Crystals that contain tellurium: picking a crystal by its maximum zone-centre phonon frequency without LO shift

The task is to find, among 17 crystals that contain tellurium, one with a maximum zone-centre phonon frequency without LO shift of 2076.91 cm⁻¹, to within 20.00 cm⁻¹. Each candidate needs its own rVV10 calculation in VASP.

Earlier calculations give the mean nearest-neighbour distance for every candidate. We collect these values in the following table.

```
candidate   structure  mean nearest-neighbour distance (Å)
Hf3Te5Se           R3                               2.8237
NbTe2             R3m                               2.8427
TiTeS            P3m1                               2.5618
HfTeS            P3m1                               2.6871
MoTeSe         P6_3mc                               2.6472
TiTe2       CdI2 type                               2.8044
ZrTe2       CdI2 type                               2.9421
WTeS             P3m1                               2.5679
As2TeH4C       P2_1/c                               1.6282
PdTe2            Pa-3                               2.8056
FeTe           P4/nmm                               2.6007
GeSb2Te2S2        R3m                               2.8719
TeO2             Aea2                               1.9588
Ge2As2Te5       P-3m1                               2.9656
WTeS            P-6m2                               2.6157
NbWTe4          P-6m2                               2.8088
IrTe2       CdI2 type                               2.7144
```

For crystals that contain tellurium, previous calculations show that mean nearest-neighbour distance and maximum zone-centre phonon frequency without LO shift mostly move in opposite directions. A larger mean nearest-neighbour distance thus points to a lower maximum zone-centre phonon frequency without LO shift, and we choose accordingly.

The first candidate is IrTe2, and its maximum zone-centre phonon frequency without LO shift comes out as 154.08 cm⁻¹. Too low, so you choose As2TeH4C, whose mean nearest-neighbour distance is smaller at 1.6282 Å. The calculation gives 2077.97 cm⁻¹. The value is close enough to 2076.91 cm⁻¹, so this crystal is the answer.